At which thickness of a film with (111) faces does the minimum direct gap of K2PdCl6 (Fm-3m) reach 1.446 eV, within 0.010 eV? r2SCAN calculations in VASP answer this. The crystal structures were relaxed beforehand with PBE. Only the settings 5.7, 11.5, 17.2 and 23 Å can be computed.

The search starts at 5.7 Å, which gives 1.722 eV. An extreme setting was tried first and returned a value above the target. The search continues on the one side left, with 17.2 Å, which gives 1.475 eV. The last step went the right way but not far enough. The next run, further on at 23 Å, gives 1.441 eV. This is within the tolerance, so the search ends.

The complete list of runs, in the sequence they were carried out, is given here.

<table>
<tr><th>thickness (Å)</th><th>minimum direct gap (eV)</th></tr>
<tr><td>5.7</td><td>1.722</td></tr>
<tr><td>17.2</td><td>1.475</td></tr>
<tr><td>23</td><td>1.441</td></tr>
</table>